The question addressed is which of 9 crystals of three elements has a Debye temperature of 484 K, within 20 K. The Debye temperature is calculated one candidate at a time with PBEsol+D3(BJ)-ATM in the unnamed code.

For all candidates, the mean atomic mass is known in advance. The values are given in the following table.

```
candidate         structure  mean atomic mass (u)
NaMgP                P4/nmm                    26
Zn3HgTe4              P-43m                   113
YAlO3      cubic perovskite                    33
ZrGeO4                I-4m2                    38
CaMg2Sb2              P-3m1                    66
HgZnTe2               P-4m2                   130
NaMgAs               P4/nmm                    41
YAlO3                  Imma                    33
CaMg2Bi2              P-3m1                   101
```

In choosing candidates, use is made of earlier results for crystals of three elements, in which a lower Debye temperature was mostly found where the mean atomic mass was higher. A first calculation was made for NaMgAs, giving 326 K. To bring the result up, a candidate with a lower mean atomic mass is needed. The next calculation is for YAlO3 (cubic perovskite), with a mean atomic mass of 33 u, and gives 810 K. The linear estimate based on the last two results is a mean atomic mass of about 38 u. Since ZrGeO4, with 38 u, comes nearest among the remaining candidates, it was chosen, and 474 K was found. With this result, the crystal sought is identified, and the search is stopped.